# Screening films with (10-10) faces by ionisation energy

Among 10 films with (10-10) faces, we look for one with an ionisation energy of 3.91 eV ± 0.10 eV. Candidates are calculated one by one with HSE06 in VASP 6.6.1. All calculations use structures relaxed earlier with PBE. Each candidate's band gap, as found in earlier calculations, is given in the table.

| candidate | crystal structure | film | band gap (eV) |
|---|---|---|---|
| Rb2SnF6(10-10) | P-3m1 | 10.7 Å | 7.571 |
| ScAl3O6(10-10) | P-3m1 | 8.2 Å | 4.687 |
| Sc2InN3(10-10) | P-3m1 | 11.3 Å | 0.853 |
| CdS(10-10) | P6_3mc | 7.3 Å | 2.346 |
| ScAl2N3(10-10) | P-3m1 | 9.1 Å | 2.216 |
| CdPbTe2(10-10) | R-3m | 7.8 Å | 1.405 |
| Lu2Sc4Al3N9(10-10) | – | 8 Å, Lu at the surface | 1.225 |
| NaS(10-10) | P-62m | 4.4 Å | 2.293 |
| ZnSe(10-10) | wurtzite | 10.5 Å | 2.698 |
| Sc2AlN3(10-10) | – | 8 Å, Sc at the surface | 1.607 |

Earlier results for films with (10-10) faces show that those with a larger band gap mostly have a higher ionisation energy. This guides the choice.

The first candidate is ScAl2N3(10-10). Its ionisation energy comes out as 4.78 eV. To lower the result, the next crystal has a smaller band gap: Lu2Sc4Al3N9(10-10), 1.225 eV, giving 3.92 eV. That is the crystal we were looking for, found after two runs.